## Target minimum direct gap in crystals of space group P-4m2

Using PBEsol in GPAW, the minimum direct gap is calculated for candidates from 10 crystals of space group P-4m2 in turn until one lies within 0.07 eV of 0.33 eV.

Earlier calculations give the mean nearest-neighbour distance for every candidate, as shown in the following table.

| candidate | mean nearest-neighbour distance (Å) |
|---|---|
| ZrPCl | 2.61 |
| ScNbO4 | 2.00 |
| MgHgSe2 | 2.59 |
| Zr2HfTiO8 | 2.03 |
| Si3Ge4Sn | 2.44 |
| RbMgInP2 | 2.76 |
| LaNbO4 | 2.15 |
| HfPbO4 | 2.09 |
| Cd3HgTe4 | 2.80 |
| ScInN2 | 2.11 |

The candidates are crystals of space group P-4m2. For such crystals of space group P-4m2, earlier results link a larger mean nearest-neighbour distance with a smaller minimum direct gap in most cases. The choice relies on this link.

The first candidate is Zr2HfTiO8, with a minimum direct gap of 2.34 eV.

Since the value is above the target, a crystal with a larger mean nearest-neighbour distance is chosen next. This is Cd3HgTe4 (2.80 Å), which gives 0.30 eV.

This crystal is the one that was looked for, and the search ends here.